At what pressure does the density of Au2S (Pn-3m) reach 9.983 g/cm³, to within 0.020 g/cm³? We answer this with calculations using PBEsol in VASP 6.6.1. Calculations can only be run at the following settings: 0, 1, 2 and 4 GPa.

At 0 GPa, the first calculation gives 9.856 g/cm³. At this stage the value is too low. We know that pressure raises the density, so we move to 2 GPa and obtain 10.085 g/cm³. A straight line through the last two runs reaches the target at about 1.1 GPa. The nearest available setting is 1 GPa, which gives 9.972 g/cm³. The target of 9.983 g/cm³ is met within the tolerance, and the search ends here.